## Band gap of MoS2 (P6_3/mmc) as a function of biaxial strain in the (0001) plane

Target: a band gap of 0.557 eV (tolerance 0.020 eV) for MoS2 (P6_3/mmc), adjusted through the biaxial strain in the (0001) plane. Method: TPSS, Quantum ESPRESSO 7.5. Structural relaxation was carried out beforehand with PBE+D3(BJ). Within this data set, the setting takes the values 0, +1.2, +2.4 and +3.6 % only.

The first run, at 0 %, gives 0.783 eV. A value that is too high at the very end of the range leaves only the settings on one side to be tried, and the search accordingly moved to +1.2 %, where the result was 0.757 eV. The target has not yet been reached in this direction. A run further on, at +2.4 %, gives 0.567 eV. With this result inside the tolerance, the search is complete. It required three runs.